Which of 14 sheets that contain platinum has a minimum direct gap of 1.06 eV, within 0.05 eV? The candidates were calculated one at a time with LDA in SIESTA to answer this.

The table below lists the mean nearest-neighbour distance of each candidate, as known from earlier calculations.

<table>
<tr><th>candidate</th><th>form</th><th>mean nearest-neighbour distance (Å)</th></tr>
<tr><td>PtSnS4</td><td>3 layers</td><td>2.4150</td></tr>
<tr><td>Pt3Se5S</td><td>single layer</td><td>2.4630</td></tr>
<tr><td>ZrPtSnSe6</td><td>single layer</td><td>2.5707</td></tr>
<tr><td>PdPtS4</td><td>single layer</td><td>2.3635</td></tr>
<tr><td>PtSnSe2S2</td><td>3 layers</td><td>2.4652</td></tr>
<tr><td>PtSeS</td><td>2 layers</td><td>2.4171</td></tr>
<tr><td>Pt2SnSe3S3</td><td>2 layers</td><td>2.4404</td></tr>
<tr><td>PtSe2</td><td>turned 180°, Se over Se</td><td>2.5071</td></tr>
<tr><td>PtAsF</td><td>single layer</td><td>2.3146</td></tr>
<tr><td>HfPtSe3S</td><td>single layer</td><td>2.4843</td></tr>
<tr><td>PtSn2S6</td><td>single layer</td><td>2.4606</td></tr>
<tr><td>PtO2</td><td>single layer</td><td>2.0157</td></tr>
<tr><td>PtS2</td><td>single layer</td><td>2.3761</td></tr>
<tr><td>HfPtTe2Se2</td><td>single layer</td><td>2.5984</td></tr>
</table>

For sheets that contain platinum, previous results indicate that the minimum direct gap is mostly smaller when the mean nearest-neighbour distance is larger, and the search made use of this. The search begins with PtSn2S6, which gives a minimum direct gap of 1.80 eV. Since the result lies above the target, the next candidate has a larger mean nearest-neighbour distance. It is HfPtTe2Se2, at 2.5984 Å, and it gives 0.66 eV. A linear estimate from the two latest results places the target near a mean nearest-neighbour distance of 2.5500 Å, so ZrPtSnSe6, whose mean nearest-neighbour distance of 2.5707 Å is the closest among those remaining, is next. It gives 0.97 eV. As the result falls short of the target, PtSe2, with a smaller mean nearest-neighbour distance of 2.5071 Å, is calculated next and gives 1.04 eV. The value is close enough to 1.06 eV to identify this crystal as the one sought, after four runs.